Searching crystals of space group R-3m that contain nitrogen for a given shear modulus

The question is which of these 11 crystals of space group R-3m that contain nitrogen has a shear modulus of 136.53 GPa, within 6.00 GPa. The shear modulus is calculated with PBEsol in VASP, one candidate at a time. Earlier calculations give the formation energy for every candidate, listed below.

| candidate | formation energy (eV/atom) |
|---|---|
| Sr2N | -0.64 |
| Y2ScAlN4 | -1.67 |
| Zr2CN | -1.49 |
| YSc2AlN4 | -1.74 |
| Li4BrN | -0.85 |
| KN3 | -0.24 |
| CaCN2 | -0.96 |
| ZrTiN2 | -1.91 |
| Sr2BIN2 | -1.39 |
| Sc2AlInN4 | -1.26 |
| InAlN2 | -0.50 |

For crystals of space group R-3m that contain nitrogen, earlier results link a higher formation energy to a lower shear modulus in most cases. This is used to pick the next candidate.

For Li4BrN, the first candidate, the result is 28.40 GPa. The result is below the target, so I moved to a crystal with a lower formation energy, namely YSc2AlN4 at -1.74 eV/atom. It gives 133.59 GPa. That is within the tolerance, so this crystal is the one being looked for.